Which biaxial strain in the (001) plane gives HfWO4 (Cmmm) a mean nearest-neighbour distance of 2.028 Å, within 0.001 Å? Runs with r2SCAN in VASP settle it. Runs can be done only at -1.5, -1, -0.5 and 0 %.

The run at -1.5 % comes first and returns 2.021 Å. The current result is too low. Because stretching a crystal usually moves its atoms apart, the step goes to -1 %. It gives 2.024 Å. A straight line through the last two results points to roughly -0.33 %. We take -0.5 %, the nearest setting available, and get 2.028 Å. This meets the target: at -0.5 % the value is 2.028 Å.